The ionisation energy of 11 sheets that contain tellurium is to be calculated with r2SCAN in VASP, one candidate at a time, until one meets 5.63 eV within 0.04 eV. The calculations start from structures that had already been relaxed with r2SCAN+D3(BJ).

The table below gives the band gap of each candidate, taken from earlier calculations.

```
candidate	form	band gap (eV)
Bi2TeSe2	single layer	1.48
WMoTeSe3	2 layers	1.06
AsPTe3	3 layers	0.43
Sb2Te3	2 layers	0.62
Hf2TeSeS2	single layer	0.16
Ga4TeSe3	2 layers	1.70
Mo2TeSe2S	2 layers	1.34
BiSbTe2Se	3 layers	0.55
Bi2Te2Se	single layer	1.16
Sb4Te5Se	single layer	0.76
Bi2Sb4Te3Se6	2 layers	0.81
```

Earlier results for sheets that contain tellurium show that those with a larger band gap mostly have a higher ionisation energy, and this guided the choice of candidates.

The search starts with Hf2TeSeS2, for which the ionisation energy is 5.17 eV.

Since the result lies below the target, we turn to a crystal with a larger band gap, namely Sb2Te3 (0.62 eV), which yields 4.84 eV.

The result for Sb2Te3 moved away from the target, against the rule of thumb, so the band gap is not all that counts. The search continues. With the result too low, the search moves to Bi2TeSe2, whose band gap of 1.48 eV is larger, and obtains 6.16 eV.

The straight line through the last two points reaches the target at a band gap near 1.13 eV, and Bi2Te2Se, whose band gap of 1.16 eV is closest among those left, yields 5.63 eV.

This crystal therefore meets the target of 5.63 eV, which completes the search after four runs.